Among 12 crystals of space group Cm, which one reaches a band gap of 0.586 eV within 0.080 eV? The band gap is calculated for a single candidate at a time, using PBEsol in Quantum ESPRESSO 7.5.

For every candidate we already know the mean atomic mass, given in the following table.

```json
[
  {"candidate": "CdGe2SnN4", "mean atomic mass (u)": 54},
  {"candidate": "AlGaIn2S5O", "mean atomic mass (u)": 50},
  {"candidate": "Al2Ga3InP6", "mean atomic mass (u)": 47},
  {"candidate": "AlGa4InAs6", "mean atomic mass (u)": 73},
  {"candidate": "AlGaIn4P6", "mean atomic mass (u)": 62},
  {"candidate": "NaLiSi4N6", "mean atomic mass (u)": 19},
  {"candidate": "ScGaIn2O6", "mean atomic mass (u)": 44},
  {"candidate": "Al6AsP5", "mean atomic mass (u)": 33},
  {"candidate": "AlGa3P4", "mean atomic mass (u)": 45},
  {"candidate": "TaW2Si4Ge2", "mean atomic mass (u)": 90},
  {"candidate": "AlB2AsN2", "mean atomic mass (u)": 25},
  {"candidate": "Ga4As3F3", "mean atomic mass (u)": 56}
]
```

Among crystals of space group Cm, a higher mean atomic mass has mostly gone together with a smaller band gap in earlier results. This helps us decide which candidate to try. We start with AlGa3P4, which gives 1.464 eV. To bring the result down, we choose AlGaIn4P6, whose mean atomic mass is higher at 62 u. The calculation gives 0.955 eV. The straight line through the last two results meets the target at a mean atomic mass of about 74 u, so AlGa4InAs6, with 73 u, comes next. It gives 0.356 eV. After three runs, the search stops without finding the crystal. The rule behind the search places its mean atomic mass between 62 u and 73 u, and no candidate left untried has a value there. The nearest we came was AlGa4InAs6, with 0.356 eV.